**Effect of thickness of a film with (11-20) faces on the density of states near the Fermi level of Re (hcp)**

The question is at which thickness of a film with (11-20) faces the density of states near the Fermi level of Re (hcp) reaches 0.992 states/eV per atom, within 0.004 states/eV per atom. We answer it with LDA calculations in FLEUR. The structures used here were first relaxed with PBE. The tabulated values were then calculated on those fixed structures. For this question, the choice is limited to 5.5, 6.9, 8.3 and 9.7 Å, since those are the only settings at which runs are possible.

We start at 9.7 Å. This gives 0.716 states/eV per atom.

Starting from an extreme setting, the first result was too low. Settings on that side are exhausted by definition, so we move inward to 6.9 Å. The result there is 0.992 states/eV per atom. That meets the target within the tolerance, which ends the search after two runs.